Which of the crystals that contain potassium has the wanted formation energy

Among 13 crystals that contain potassium, I searched for a formation energy of −1.636 eV/atom within 0.100 eV/atom, running SevenNet-0 in SevenNet 0.13.0 for one candidate at a time.

The mean nearest-neighbour distance of each candidate is known from earlier calculations:

```
candidate,structure,mean nearest-neighbour distance (Å)
K2Au2I3F3,Fmm2,2.3420
Rb3K3Au2O2,P-4m2,2.9428
KAlTe2,P3m1,2.7749
K2VCS,P-6m2,2.6015
KTlF4,I4/mcm,2.2516
K2TaNbS6,P4/mmm,2.6156
K2Ba3Sr3,R3m,4.1698
RbKAl2Cl8,Cmmm,2.5351
CsKHfH6O6,R3,1.3154
CsKINO8,I-4m2,1.8067
KNbO3,R-3,2.0740
KMgBi,P4/nmm,3.2501
K2TaNbO6,Fm-3m,2.1847
```

Among crystals that contain potassium, a larger mean nearest-neighbour distance has mostly gone with a higher formation energy in earlier results, so the search uses that.

1. I started with Rb3K3Au2O2. Result: −0.749 eV/atom.
2. Too high, so next a crystal with a smaller mean nearest-neighbour distance: KTlF4 (2.2516 Å), which gives −2.165 eV/atom.
3. A straight line through the last two results puts the target at a mean nearest-neighbour distance of about 2.5098 Å. The closest remaining candidate is RbKAl2Cl8 (2.5351 Å), which gives −1.694 eV/atom.

This crystal meets the target within the tolerance. Total: three runs.